**Selecting one of the films that contain oxygen by its electron affinity**

The search looks among 12 films that contain oxygen for one with an electron affinity of 4.822 eV, within 0.200 eV. Each candidate is calculated in turn with vdW-DF-cx in SIESTA.

Earlier calculations give the band gap of each candidate. The table below lists them.

| candidate | crystal structure | film | band gap (eV) |
|---|---|---|---|
| SnO2(001) | rutile | 6.4 Å | 0.53 |
| Ta2O5(010) | Cmmm | 13.0 Å | 0.85 |
| GeO2(100) | P4_32_12 | 5.0 Å | 3.22 |
| Li2O(311) | antifluorite | 12.6 Å | 2.70 |
| Ba2SnO4(001) | I4/mmm | 6.6 Å | 2.52 |
| InGaZnO4(11-20) | R3m | 8.2 Å | 1.35 |
| ZnO(001) | rock salt | 14.9 Å | 0.99 |
| Al2CuAgO4(11-20) | P-6m2 | 5.8 Å | 1.17 |
| SiGeO4(010) | Cmmm | 9.3 Å | 1.57 |
| KCaCO3F(11-20) | P-6m2 | 10.3 Å | 4.38 |
| Sr2ZnCu2S2O2(100) | I4/mmm | 7.9 Å | 1.05 |
| MgO(001) | rock salt | 10.5 Å | 3.84 |

Earlier results for films that contain oxygen suggest a rule. A larger band gap mostly comes with a smaller electron affinity. Candidates were chosen with this in mind.

First, Ba2SnO4(001) is tried. It gives an electron affinity of 0.842 eV.

The result is below the target. So the next candidate has a smaller band gap: Ta2O5(010), at 0.85 eV. It gives 4.648 eV.

The crystal meets the condition. The search took two runs.